Search over strain along [0001] under uniaxial stress for a target minimum optical phonon frequency of SiGe (wurtzite)

At which strain along [0001] under uniaxial stress does the minimum optical phonon frequency of SiGe (wurtzite) come to 61.09 cm⁻¹, to within 0.80 cm⁻¹? Calculations with PBE in GPAW are used to find out. Only the settings -3.6, -2.4, -1.2 and 0 % can be run.

The first run, at 0 %, gives 70.65 cm⁻¹. Because the first run was made at an end setting and gave a value above the target, the search can continue on one side only. The next run uses -2.4 % and gives 61.03 cm⁻¹. This meets the target of 61.09 cm⁻¹ within the tolerance, and the search stops here. For exactly 61.09 cm⁻¹, interpolation between the runs gives a setting of about -2.39 %.